The question is at which biaxial strain in the (0001) plane the density of ZrS2 (CdI2 type) reaches 4.049 g/cm³, within 0.008 g/cm³. I answered it with PBE+D3(BJ) calculations in VASP. Runs are limited to -2.25, -1.5, -0.75 and 0 %, and no other settings are available.

The first setting tried is 0 %, which gives 3.946 g/cm³. As the value is too low and stretching a crystal usually lowers its density, the search shifts to −0.75 %. That run gave 3.995 g/cm³. A straight-line fit to the last two runs points to about −1.58 %. The nearest setting is −1.5 %, with a result of 4.045 g/cm³. This one is inside the tolerance, which ends the search.

For reference, this table lists every run from above in the order they were done.

```
strain (%)  density (g/cm³)
0                     3.946
−0.75                 3.995
−1.5                  4.045
```